For CrSi2 (P6_222), the pressure is sought at which the volume per atom comes to 11.566 Å³, with a tolerance of 0.020 Å³. The runs are PET-OMAD-S calculations performed in UPET. The available runs are restricted to 0, 1.5, 3 and 4.5 GPa, and no intermediate settings can be computed.

The search begins at 0 GPa, where the value is 11.597 Å³.
The current value is too high. It is known that pressure lowers the volume per atom. The search therefore moves to 3 GPa, which yields 11.430 Å³.
The results at 0 GPa and 3 GPa lie on opposite sides of the target. At 1.5 GPa, between these two settings, the value is 11.512 Å³.
The search ends without a suitable setting. Although 11.566 Å³ lies between the results for the adjacent settings 0 GPa and 1.5 GPa, both fall outside the tolerance. The nearer result is that for 0 GPa, 11.597 Å³, and a straight line between the two reaches the target at about 0.5 GPa.